# Selection among crystals that contain gallium by bulk modulus

Calculations with PBE in the unnamed plane-wave code, performed for one candidate at a time, were used to find which of 14 crystals that contain gallium has a bulk modulus of 49.4 GPa, within 6.0 GPa. As a starting point, the following table gives the volume per atom of each candidate from earlier calculations.

| candidate | volume per atom (Å³) |
|---|---|
| Sc4AlGaN6 (C2/m) | 10.687 |
| ScGaO3 (R-3c) | 11.921 |
| Al5GaSb6 (P31m) | 30.104 |
| AlGa2As2P (P3m1) | 22.680 |
| Ga2InAs2N (P3m1) | 21.326 |
| Al3Ga3Ni2Pt2 (Pm) | 15.345 |
| Ga3InN4 (P-43m) | 12.758 |
| Y2Sc3GaN6 (C2/m) | 12.367 |
| Y3GaN4 (P-43m) | 16.629 |
| GaInTe3 (P6_3/mmc) | 33.229 |
| ScAlGaN3 (C2/c) | 9.980 |
| Ga2CO (P3m1) | 12.797 |
| GaHO2 (Pnma) | 8.546 |
| ScAl2GaIn2N6 (Cm) | 13.162 |

Among crystals that contain gallium, a larger volume per atom has mostly gone with a lower bulk modulus in earlier results. The search was guided by this relation. We began with GaInTe3, whose bulk modulus comes out as 38.5 GPa. Next, Al5GaSb6 was chosen for its smaller volume per atom of 30.104 Å³, since the previous value was too low. It yields 48.6 GPa. Accordingly, this is the crystal being sought, found after two runs.